# Which biaxial strain in the (0001) plane gives GaBAsN (P-6m2) the wanted in-plane stress

Using PBE+D3(BJ) in VASP, I searched for the biaxial strain in the (0001) plane at which GaBAsN (P-6m2) has an in-plane stress of 2.856 GPa, to within 0.500 GPa. The available runs cover -1, -0.5, +0.5 and +1 % and nothing in between.

My first calculation is at +1 %. It gives 4.907 GPa. With the value too high, I used what is known from physics: more stretching needs more tensile stress. That pointed me to +0.5 %, and the run gave 2.521 GPa. That is close enough, so no further runs were needed. Between the runs, the interpolated setting for exactly 2.856 GPa is about +0.570 %.